Which of 14 crystals of three elements has a maximum atomic spin moment of 2.0 μB, within 0.2 μB? Candidates are calculated one after another with PBE, run in VASP.

Values of density of states near the Fermi level from earlier calculations are given for each candidate in the table below.

```
candidate  structure  DOS within 0.2 eV of the Fermi level (states/eV per atom)
MnCdTe2        P-3m1                                                      0.307
MnNi2Pt         Pmm2                                                      0.900
Fe2CoRh         Cmcm                                                      0.913
FeCoB2        Pmc2_1                                                      0.546
GdCuSb2       P4/nmm                                                      0.371
YTiSi         P4/nmm                                                      0.945
Zr2InCo2      P4/mbm                                                      0.918
CeZnCu          Imm2                                                      2.063
NaFeAs        P4/nmm                                                      0.652
MnCuS2          R-3m                                                      0.284
Co3PdPt2        P3m1                                                      1.015
Mn3Co3Pt2       P4mm                                                      0.962
LiMnO2           R3m                                                      0.691
CdFeCo2       P4/mmm                                                      0.904
```

Among crystals of three elements, a higher density of states near the Fermi level has mostly gone with a smaller maximum atomic spin moment in earlier results. The choice is guided by this.

First candidate: Fe2CoRh. Result: 3.0 μB.

To bring the result down, Co3PdPt2 is calculated next, with a higher density of states near the Fermi level of 1.015 states/eV per atom. It gives 2.0 μB.

With this, a crystal matching the target of 2.0 μB is identified. The search ends here.